Targeting a prescribed pressure of Se (diamond) via the volume per atom

At which volume per atom does Se (diamond) attain a pressure of -2.2 GPa (tolerance 0.4 GPa)? This is addressed with revPBE calculations performed in the unnamed code. Calculations are available only at the following settings: 28.737, 30.043, 32.655, 33.961, 35.268 and 36.574 Å³.

The first run, at 33.961 Å³, gives -1.3 GPa. The result so far is too high. Given that a smaller volume means a higher pressure, 36.574 Å³ is chosen next and yields -3.2 GPa. The linear estimate is 35.2 Å³. The nearest setting, 35.268 Å³, is calculated next and gives -2.3 GPa. This agrees with the target within the tolerance. The search ends after three runs.